A worked search: minimum direct gap across crystals that contain aluminium

The task is to find which of 9 crystals that contain aluminium has a minimum direct gap of 5.835 eV, within 0.100 eV. We shall calculate the minimum direct gap with G0W0@LDA in ABINIT, taking one candidate after another. These calculations start from crystal structures that had been relaxed with another method, namely PBEsol.

The mean atomic mass is already known for all the candidates. It is listed below.

| candidate | mean atomic mass (u) |
|---|---|
| Al2InAs3 (P3m1) | 65.6 |
| MgAl2C2 (P-3m1) | 20.5 |
| GaAlAs2 (P3m1) | 61.6 |
| AlSb (wurtzite) | 74.4 |
| AlP (wurtzite) | 29.0 |
| Al3Sb2As (P3m1) | 66.6 |
| AlN (wurtzite) | 20.5 |
| AlAs (wurtzite) | 51.0 |
| Al3SbP2 (P3m1) | 44.1 |

Among crystals that contain aluminium, a higher mean atomic mass has mostly gone with a smaller minimum direct gap in earlier results, and this helps us decide what to try next. The first candidate is GaAlAs2. Its minimum direct gap comes out as 1.252 eV. Since the value is too low, we look for a lower mean atomic mass. AlN has 20.5 u, and its result is 5.851 eV. This lies within the tolerance, so we have found our crystal after two runs.